### Which of the crystals that contain ruthenium meets the Fermi velocity requirement

Among 8 crystals that contain ruthenium, we look for one whose Fermi velocity equals 4.78 ×10⁵ m/s within 0.03 ×10⁵ m/s. GPAW calculates the Fermi velocity at the PBE level for one candidate at a time. Before these runs, r2SCAN relaxes each crystal structure.

The table below lists the known mean atomic mass of each candidate.

| candidate | structure | mean atomic mass (u) |
|---|---|---|
| TaRu | R-3m | 141 |
| TaAlRu2 | P4/mmm | 103 |
| AlRhRuMo | P4mm | 82 |
| NbAlRhRu | P4mm | 81 |
| TaRu | P4/mmm | 141 |
| AlRhRuW | P4mm | 104 |
| TaAlRhRu | P4mm | 103 |
| TiCuRuW | P4mm | 99 |

Within crystals that contain ruthenium, a higher mean atomic mass mostly means a higher Fermi velocity, as earlier results show. This trend steers the selection.

The first calculation, for TiCuRuW, returns a Fermi velocity of 3.71 ×10⁵ m/s.

The result falls short of the target. We move to a higher mean atomic mass and take TaRu (R-3m) (141 u), which yields 4.77 ×10⁵ m/s.

That result matches the target within the tolerance, and this crystal is the one the search looks for.